## The share of Zr replaced by Ti at which ZrZnN2 (P3m1) attains a chosen band gap

Here the question is at which share of Zr replaced by Ti the band gap of ZrZnN2 (P3m1) comes to 7.8 eV (within 0.1 eV). Calculations with LC-ωPBE in the unnamed code provide the answer. The crystal structures had been relaxed with r2SCAN before these calculations. Runs are available at 0, 33.3, 66.7 and 100 % and at no other settings.

A first run at 66.7 % returns 7.3 eV. The value lies below the target. With only one point we cannot tell the direction, so we tried 33.3 % next and obtained 7.8 eV. This is close enough to 7.8 eV to satisfy the tolerance, and the search stops at this point.